Screening films that contain gallium by ionisation energy

The search covers 12 films that contain gallium. The goal is an ionisation energy of 5.346 eV within 0.060 eV, calculated for each candidate in turn with PBE in GPAW 26.7.0. Earlier calculations give the mean nearest-neighbour distance for every candidate. We collect these values in the following table.

| candidate | crystal structure | film | mean nearest-neighbour distance (Å) |
|---|---|---|---|
| LiGaSe2(11-20) | R3m | 6.1 Å | 2.38 |
| CsGaS2(100) | C2/c | 10.7 Å | 2.60 |
| GaAlAs2(11-20) | P3m1 | 6.1 Å | 2.46 |
| Ga5Sb2As3(010) | Cm | 8.4 Å | 2.52 |
| GaAlSb2(010) | Cm | 11.0 Å | 2.78 |
| AlGa2SbAs2(010) | Imm2 | 12.5 Å | 2.52 |
| AlGa2As3(11-20) | P3m1 | 8.1 Å | 2.47 |
| Al2GaP3(100) | I-4m2 | 5.8 Å | 2.36 |
| Ga2BiAs(11-20) | P3m1 | 6.5 Å | 2.56 |
| GaInSbAs(010) | Pmm2 | 11.0 Å | 2.64 |
| CaGa2GeTe(11-20) | P6_3mc | 8.5 Å | 2.69 |
| GaAgSe2(110) | I-42d | 4.3 Å | 2.43 |

Past results for films that contain gallium guide the search. In these crystals a larger mean nearest-neighbour distance mostly means a lower ionisation energy.

You start with GaInSbAs(010), which gives 4.440 eV. The result lies below the target. You move to a smaller mean nearest-neighbour distance and pick GaAlAs2(11-20) (2.46 Å), which yields 5.378 eV. That matches the target of 5.346 eV, and the search ends after two runs.